# Search for a specified elastic constant C12 among crystals of space group P3m1

The objective is to find, among 10 crystals of space group P3m1, a crystal whose elastic constant C12 is 46.0 GPa within 3.0 GPa. Each candidate is calculated separately with PBEsol in the unnamed plane-wave code.

For each candidate, the mean nearest-neighbour distance is already known from previous calculations and is listed below.

```
candidate   mean nearest-neighbour distance (Å)
TaNbGe                                     2.62
AgGaS2                                     2.43
LiCuIBr                                    2.50
Cd6TeSe5                                   2.65
V3Ga2WC2                                   2.18
AlGaSbP                                    2.44
Ta2W2CN3                                   2.18
MgZn2CdS4                                  2.36
Al6GaBAs8                                  2.38
Zn5HgSe2S4                                 2.35
```

Among crystals of space group P3m1, a larger mean nearest-neighbour distance has in earlier results mostly gone with a lower elastic constant C12. The choice of candidates is guided accordingly. A first calculation, for Ta2W2CN3, gives 201.4 GPa. With the result too high, a candidate with a larger mean nearest-neighbour distance is selected, namely TaNbGe at 2.62 Å. It yields 127.6 GPa. To lower the result, the next crystal has a larger mean nearest-neighbour distance: Cd6TeSe5, at 2.65 Å. Its calculation gives 45.5 GPa. This crystal matches the target of 46.0 GPa within the tolerance. The search ends after three runs.